A Debye temperature of 895.4 K, within 20.0 K, is sought among 13 crystals that contain boron. Candidates are calculated one after another with PBE in the unnamed plane-wave code. The mean atomic mass is already available for each candidate. It is shown in the table.

| candidate | mean atomic mass (u) |
|---|---|
| BN (wurtzite) | 12.4 |
| Sc3InB (Pm-3m) | 52.1 |
| RuB2 (Fddd) | 40.9 |
| Ti2MnB6 (R-3m) | 23.9 |
| LaLuRh6B4 (P6/mmm) | 81.2 |
| AlGa2B3P6 (Cm) | 32.1 |
| Zr3NbB8 (P6/mmm) | 37.8 |
| AlBN2 (P3m1) | 16.5 |
| VBO3 (R-3c) | 21.9 |
| BPO4 (I-4) | 17.6 |
| BP (wurtzite) | 20.9 |
| Mg6Si2B (P-62m) | 23.6 |
| Al3GaB2N6 (Cm) | 21.4 |

For crystals that contain boron, earlier results link a higher mean atomic mass with a lower Debye temperature in most cases. The choice of the next candidate followed this rule.

1. The first candidate is RuB2. Its Debye temperature is 781.2 K.
2. The value is too low. The search moves to a lower mean atomic mass. Zr3NbB8, with 37.8 u, gives 903.5 K.

This crystal is the one sought. The search needed two runs in total.